**Finding the thickness of a film with (11-20) faces at which InCuO2 (R-3m) reaches a target band gap**

At which thickness of a film with (11-20) faces does the band gap of InCuO2 (R-3m) come to 0.300 eV, within 0.007 eV? This was determined from PBE calculations in GPAW. Within this study, runs can be made at 5, 6.7, 8.4 and 10.1 Å and at no other setting.

Our initial setting of 10.1 Å gives 0.212 eV.

6.7 Å was tried next, because the first run, made at the end of the range of settings, gave a value that was too low and left candidates on one side only. It gave 0.303 eV.

After two runs, the setting 6.7 Å gives 0.303 eV, which meets the target of 0.300 eV.